**Finding the pressure at which MgZnCd2Te4 (Pm) reaches a target volume per atom**

At which pressure the volume per atom of MgZnCd2Te4 (Pm) comes to 28.6 Å³, within 0.2 Å³, is settled here by calculations with PET-OMAD-S in UPET. Within this work, runs are possible at 0, 1.5, 3, 4.5 and 6 GPa and at no other settings.

A first run is made at 0 GPa and gives 32.4 Å³.
It is known that pressure lowers the volume per atom. With the present value too high, the next run therefore uses 3 GPa, which yields 30.4 Å³.
According to a linear estimate from the last two runs, the target lies near 5.7 GPa. The closest available setting, 6 GPa, gives 28.6 Å³.
With this value inside the tolerance, the search is complete after three runs.